# A crystal with a chosen minimum direct gap among crystals of three elements

Which of 9 crystals of three elements has a minimum direct gap of 5.483 eV, within 0.100 eV? We calculate the minimum direct gap for one candidate at a time, using r2SCAN in the unnamed code.

The following table gives the mean nearest-neighbour distance of every candidate, taken from earlier calculations.

| candidate | structure | mean nearest-neighbour distance (Å) |
|---|---|---|
| Ga3AlAs4 | Amm2 | 2.454 |
| ScBN2 | P3m1 | 1.740 |
| Cd2SnO4 | spinel | 2.071 |
| BaTiO3 | Amm2 | 2.063 |
| Si3GeO8 | R3m | 1.610 |
| Ge2SnC3 | Imm2 | 2.005 |
| LuVO4 | I4_1/a | 1.820 |
| SrZrO3 | I4/mcm | 2.196 |
| HfTiSe4 | P-4m2 | 2.604 |

For crystals of three elements, earlier results show that the mean nearest-neighbour distance and the minimum direct gap mostly move in opposite ways. So a larger mean nearest-neighbour distance points to a smaller minimum direct gap. I chose candidates with this in mind.

The search begins with SrZrO3. Its minimum direct gap is 4.302 eV. Since the result is too low, we look for a smaller mean nearest-neighbour distance. Ge2SnC3 has 2.005 Å. Its result is 1.906 eV. For Ge2SnC3, the result went the wrong way. The rule of thumb does not hold here. The mean nearest-neighbour distance alone does not decide the result. The search goes on. Since the result is too low, we look for a smaller mean nearest-neighbour distance. Si3GeO8 has 1.610 Å. Its result is 5.516 eV. It meets the target within the tolerance. The search needed three runs to find this crystal.